We seek the pressure that brings the volume per atom of Li2TaSbO6 (P4/m) to 11.06 Å³. The tolerance is 0.04 Å³. Calculations use PET-OMAD-S in UPET. Calculations are available only at 0, 3, 6 and 12 GPa.

At 0 GPa, the result is 11.25 Å³. So far the value is too high. The next setting is 3 GPa, chosen because pressure lowers the volume per atom. It gives 11.04 Å³. It matches the target of 11.06 Å³ within the tolerance. No further runs are needed.